Calculations with HSE06 (unnamed code) were run on one candidate after the other to find which of 9 crystals of four elements has a transverse speed of sound of 5.63 km/s, with a tolerance of 0.05 km/s.

Listed below is the mean nearest-neighbour distance for each candidate, as known from earlier calculations.

| candidate | structure | mean nearest-neighbour distance (Å) |
|---|---|---|
| Nb3V3CoRh | R3 | 2.48 |
| Zr3Al3Cu2Rh | P-62m | 2.58 |
| AlGaAu2O4 | R-3m | 1.99 |
| TiGe3N4O2 | P1 | 1.79 |
| TiAlWC | P-3m1 | 2.26 |
| Zn2CdCo6Si3 | Cmmm | 2.37 |
| Sr2NiCuP2 | P-6m2 | 2.59 |
| Ca2SiGeO6 | Fm-3m | 1.95 |
| Zn3Be3Te4Se2 | P1 | 2.39 |

Since, for crystals of four elements, a larger mean nearest-neighbour distance has mostly been found together with a lower transverse speed of sound, this trend served as a guide for the choice. The search opens with TiAlWC, whose transverse speed of sound comes out at 4.02 km/s. Since the value is below the target, the next choice is Ca2SiGeO6, whose mean nearest-neighbour distance is smaller at 1.95 Å. The result is 5.62 km/s. This matches 5.63 km/s within the tolerance, and the search ends with this crystal.